Calculations with PBE in GPAW 26.7.0 are used to locate the thickness of a film with (10-10) faces at which the electron affinity of BN (wurtzite) equals 2.590 eV to within 0.002 eV. Crystal structures were taken from earlier PBEsol relaxations. Runs are available only at 6.6, 8.8, 11 and 13.2 Å.

The first run, at 8.8 Å, gives 2.584 eV.

Too low, but one run gives no direction. A second run at 13.2 Å yields 2.595 eV.

The results at 8.8 Å and 13.2 Å lie on either side of the target. The run at 11 Å in between gives 2.590 eV.

The result matches the target of 2.590 eV within the tolerance, so the search stops after three runs.